We want a crystal with an elastic constant C33 of 835 GPa, within 30 GPa, from a list of 12 crystals of space group P3m1. Method: PBEsol, program: unnamed code, one candidate per run. The table below gives the mean nearest-neighbour distance of each candidate, taken from earlier calculations.

```
candidate,mean nearest-neighbour distance (Å)
TaMoAsC,2.314
Pt2RhIr,2.681
NbMoSiC,2.291
Nb3VCN3,2.168
TiTaMoP3,2.464
Cu2AgRu,2.569
AlGaAg2S4,2.411
Nb2V2CN3,2.110
HfMoCN,2.199
Al3Ga2InSb6,2.674
MgCd5Te3Se3,2.676
AlGaInN3,1.950
```

The choice is guided by earlier results for crystals of space group P3m1, where a larger mean nearest-neighbour distance mostly came with a lower elastic constant C33.

We started with TiTaMoP3. Its elastic constant C33 comes out at 393 GPa.

Below target. Next is Nb2V2CN3, with a smaller mean nearest-neighbour distance (2.110 Å). Result: 820 GPa.

So this crystal is the one the search was after. Done after two runs.